Strain along [001] under uniaxial stress required for a target volume per atom in SrTiO3 (I4/mcm)

Search over strain along [001] under uniaxial stress for SrTiO3 (I4/mcm). Goal: volume per atom 11.73 Å³ ± 0.01 Å³. Each run uses PBEsol in VASP 6.6.1. Runs are available only at -1.5, 0, +1.5 and +3 %.

The search begins at 0 %, with a result of 11.80 Å³.

Current result: too high. Because stretching a crystal usually gives it more volume, the search moves to -1.5 %. Result: 11.73 Å³. This meets the target of 11.73 Å³ within tolerance, so no further runs are needed.